### Which biaxial strain in the (001) plane brings the effective hole mass of YGaN2 (P-4m2) to its target value

We have been determining, by calculation with LDA in FLEUR, which biaxial strain in the (001) plane gives YGaN2 (P-4m2) an effective hole mass of 1.360 mₑ to within 0.005 mₑ. Before these calculations, the crystal structures had been relaxed with PBEsol. The set of settings we were able to run comprises -3, -2, -1 and 0 % and nothing else.

The first run, at -2 %, gave 1.313 mₑ. Since the value was below the target and one run alone gave no indication of direction, we tried -3 % next and obtained 1.260 mₑ. The last two runs, joined by a straight line, point to about -1.1 %. At -1 %, the nearest setting we could use, the calculation gave 1.340 mₑ. The last step went in the right direction but not far enough, so we continued further to 0 %, which gave 1.360 mₑ. That is close enough to the target of 1.360 mₑ, and no further runs were needed.